The task: find among 8 crystals that contain oxygen one whose longitudinal speed of sound is 5.83 km/s, within 0.10 km/s. I worked through the candidates one at a time with PET-OMat-S in UPET. Here is the mean atomic mass of each candidate, known in advance:

```
candidate           mean atomic mass (u)
Li2TaNbO6 (R-3)                       38
MgZnW2O8 (P2)                         49
WO3 (P4/nmm)                          58
Gd2O3 (P-4m2)                         72
Li3Fe3PtO8 (R-3m)                     34
Ca2TiMnO6 (P4/mmm)                    28
Ta2NbPO10 (Cm)                        46
Ba2ZnTeO6 (Fm-3m)                     56
```

Among crystals that contain oxygen, earlier results suggest that a higher mean atomic mass mostly goes with a lower longitudinal speed of sound. That gave me a way to choose.

I began with Li2TaNbO6 and got 6.78 km/s.

That is too high, so next comes a crystal with a higher mean atomic mass: Ta2NbPO10, with 46 u. It gives 5.88 km/s.

This crystal fits the target of 5.83 km/s, and I stopped there after two runs.